This study seeks the biaxial strain in its plane that brings the band gap of WMoS4 (single layer) to 1.82 eV, within 0.02 eV, by means of PBE calculations with VASP. Calculations could be carried out only at -1, -0.5, 0, +0.5 and +1 %.

The search starts at 0 % and returns 1.71 eV.

Because the value is too low and one run alone does not reveal which way to proceed, a second calculation at +1 % is carried out. It returns 1.49 eV.

From a linear estimate through the last two points, the target is expected near -0.50 %. We therefore run at -0.5 %, the closest available setting, and obtain 1.77 eV.

A straight line through the last two runs reaches the target at approximately -0.77 %. The nearest available setting, -1 %, gives 1.83 eV.

With this result inside the tolerance, the search is complete after four runs in total.